The aim of this series of runs is to find the strain along [110] under uniaxial stress at which the transverse strain of Sr2MnO4 (I4/mmm) reaches 0.22 %, within 0.04 %. Each run is an r2SCAN calculation in VASP. Because runs are possible only at -2, -1, +1 and +2 %, any setting outside this list lies beyond what the data set can address.

The initial run is made at +2 % and gives -0.42 %. The result up to here was too low. Given that a crystal that is stretched in one direction usually shrinks across it, the appropriate next setting was -1 %, and it gave 0.22 %. That result lies close enough to the target of 0.22 %, and no further runs were needed.